**Setting the lattice parameter a of CuGeO2 (P4/nmm) by varying the pressure**

At what pressure does the lattice parameter a of CuGeO2 (P4/nmm) reach 3.673 Å, to within 0.002 Å? We answer this with PBEsol+U calculations in VASP 6.6.1. Since calculations could be done at 0, 2.5, 5 and 7.5 GPa only, the question must be answered among these values.

The first run, at 0 GPa, gives 3.711 Å.

With the value too high, the relevant fact is that pressure usually shortens the lattice parameters. Accordingly the next run uses 5 GPa, giving 3.674 Å.

This lies within the tolerance, so 3.673 Å counts as reached after two runs in total.